# Selecting one of the crystals that contain strontium by its maximum lasting d-shell moment

A maximum lasting d-shell moment of 1.98 μB, within 0.10 μB, is sought among 12 crystals that contain strontium. Candidates are calculated one after another with PBEsol+DMFT in w2dynamics. The crystal structures had been relaxed with HSE06 before these calculations. The calculations assume a paramagnet at 600 K. Earlier calculations provide the maximum instantaneous d-shell moment of all candidates. They are collected in the table below.

```
candidate  structure  max. instantaneous moment of a d shell (μB)
SrMnF6         Fm-3m                                        3.093
SrNbNO2         P4mm                                        1.454
Sr2RuBiO6      Fm-3m                                        2.791
SrCrO2        P4/mmm                                        3.892
Sr3NiO4        Pm-3m                                        1.960
Sr2ScRuO6       C2/m                                        2.649
Sr2ScRuO6      Fm-3m                                        2.635
SrCoGe2O6       C2/c                                        2.906
SrMnSO6         P312                                        3.158
SrSc2TiO6     P4/mmm                                        1.188
SrNiO2          Cmcm                                        1.874
SrNiO3        P6_3mc                                        1.175
```

Earlier results for crystals that contain strontium suggest a rule. A larger maximum instantaneous d-shell moment mostly comes with a larger maximum lasting d-shell moment. Candidates were chosen with this in mind.

The first calculation, for SrNbNO2, gives 0.00 μB. The result is below the target. So the next candidate has a larger maximum instantaneous d-shell moment: Sr2RuBiO6, at 2.791 μB. It gives 2.49 μB. By a linear estimate, the target lies at a maximum instantaneous d-shell moment of about 2.517 μB. The nearest candidate left is Sr2ScRuO6 (Fm-3m) (2.635 μB). It gives 2.32 μB. The result is above the target. So the next candidate has a smaller maximum instantaneous d-shell moment: Sr3NiO4, at 1.960 μB. It gives 1.94 μB. This crystal is therefore the one sought.